Selecting one of the films with (100) faces by work function

Among 10 films with (100) faces, one is sought whose work function equals 4.923 eV to within 0.040 eV. Calculations with PBE in GPAW are made for a single candidate at a time.

The mean nearest-neighbour distance of each candidate is known from earlier calculations and is listed below.

| candidate | crystal structure | film | mean nearest-neighbour distance (Å) |
|---|---|---|---|
| CoWP(100) | Pnma | 8.7 Å | 2.272 |
| LaPt2Si2(100) | P4/nmm | 4.3 Å | 2.545 |
| CoNiGe2(100) | Pmn2_1 | 5.1 Å | 2.323 |
| WSi2(100) | I4/mmm | 6.5 Å | 2.555 |
| In4CuAg(100) | I422 | 13.7 Å | 2.805 |
| KZn2Ga2(100) | P4/nmm | 4.4 Å | 2.716 |
| ScNbSi2(100) | Pmn2_1 | 7.4 Å | 2.520 |
| Ti2SiGe3(100) | C2 | 4.3 Å | 2.577 |
| AlCu(100) | C2/m | 12.9 Å | 2.585 |
| MnP(100) | – | 8 Å, P at the surface | 2.294 |

For films with (100) faces, previous results indicate that the work function is mostly smaller where the mean nearest-neighbour distance is larger, and the search makes use of this. Starting with MnP(100) gives a work function of 4.845 eV. Since the result is below the target, CoWP(100) is chosen next for its smaller mean nearest-neighbour distance of 2.272 Å. Its result is 4.934 eV. CoWP(100) gives 4.934 eV, close enough to 4.923 eV. The search took two runs.